We look for the share of In replaced by Al that brings the Young's modulus of In2O3 (R-3c) to 357 GPa, with a tolerance of 10 GPa. The calculations use PBE as implemented in VASP. Runs can be carried out at 0, 25, 50, 75 and 100 % but not in between or beyond these settings.

Our first run is at 25 % and gives 189 GPa. The value is below the target. One run alone cannot tell us the direction, so we try 75 % next and obtain 277 GPa.

Going the right way, but not yet far enough, we take the next run at 100 % and obtain 363 GPa. This is close enough to the target of 357 GPa, within the tolerance, and the search ends after three runs.